# Picking a crystal from crystals of space group P-3m1 that contain oxygen to match a set elastic constant C44

Here I look among 11 crystals of space group P-3m1 that contain oxygen for one with an elastic constant C44 of 42.58 GPa within 4.00 GPa, calculating each candidate in turn with MACE-MPA-0 in MACE 0.3.16. I start from the formation energies found in earlier calculations, listed here for each candidate.

| candidate | formation energy (eV/atom) |
|---|---|
| ZrTi2Pb3O9 | −2.4756 |
| CdCu2GeO4 | −0.9093 |
| GaCu2BiO4 | −1.0893 |
| GdScO3 | −3.5192 |
| LuScO3 | −3.6604 |
| Ce2TiO6 | −3.3336 |
| CdCu2SnO4 | −0.9637 |
| LaYAl2O6 | −3.2915 |
| CdCu2SiO4 | −1.0351 |
| Ba3Nb2PbO9 | −2.7089 |
| YScAl2O6 | −3.3770 |

Among crystals of space group P-3m1 that contain oxygen, a higher formation energy has mostly gone with a lower elastic constant C44 in earlier results, and this guides my choice.

For CdCu2SnO4, my first candidate, I obtain 11.66 GPa. Since that falls short, I pick GaCu2BiO4, with the lower formation energy of −1.0893 eV/atom. Its result is 18.29 GPa. Too low. I move to a lower formation energy and choose Ba3Nb2PbO9 (−2.7089 eV/atom), which gives 41.80 GPa. This is the crystal I was looking for, found after three runs.